Among 15 zirconium-doped crystals that contain oxygen, we look for a change in volume per atom of −4.81 %, allowing 0.10 %. Candidates are calculated one after another with PBEsol in VASP 6.6.1. Earlier calculations provide the following distances to the site's neighbours for the candidates.

| candidate | crystal structure | defect | mean distance to neighbours (Å) |
|---|---|---|---|
| GdTaO4 | P2/c | Zr-doped, cell of 24 atoms | 2.118 |
| LuScTa2O8 | P2 | Zr-doped, cell of 24 atoms | 2.101 |
| MgHfTiO5 | C2/m | Zr-doped, cell of 48 atoms | 2.085 |
| BaTiO3 | cubic perovskite | Zr-doped, cell of 40 atoms | 2.077 |
| LiNbZnO4 | P4_322 | Zr-doped, cell of 28 atoms | 2.093 |
| Sr2TiO4 | I4/mmm | Zr-doped, cell of 35 atoms | 2.056 |
| Na3BiO4 | P2/c | Zr-doped, cell of 32 atoms | 2.130 |
| YTaO4 | P2/c | Zr-doped, cell of 24 atoms | 2.118 |
| LuYO3 | P3m1 | Zr-doped, +1% biaxial strain in the (0001) plane, cell of 30 atoms | 2.127 |
| HfTiCO | R3m | Zr-doped, cell of 28 atoms | 2.269 |
| Hf2SiSnO8 | I-4m2 | Zr-doped, cell of 24 atoms | 2.063 |
| NbCuO3 | R-3c | Zr-doped, cell of 40 atoms | 2.094 |
| NaNO2 | Imm2 | Zr-doped, cell of 32 atoms | 2.201 |
| RbYO2 | R-3m | Zr-doped, cell of 28 atoms | 2.162 |
| Ba2TiSnO6 | Amm2 | Zr-doped, cell of 40 atoms | 2.079 |

Since earlier results for zirconium-doped crystals that contain oxygen mostly pair a larger distance to the site's neighbours with a smaller change in volume per atom, we choose candidates accordingly. The first candidate is Zr-doped Ba2TiSnO6, with a change in volume per atom of 1.26 %. The value is above the target. The next candidate should have a larger distance to the site's neighbours. Zr-doped NaNO2 has 2.201 Å, and it gives −4.77 %. The search ends here, since this crystal is the one that matches −4.81 %.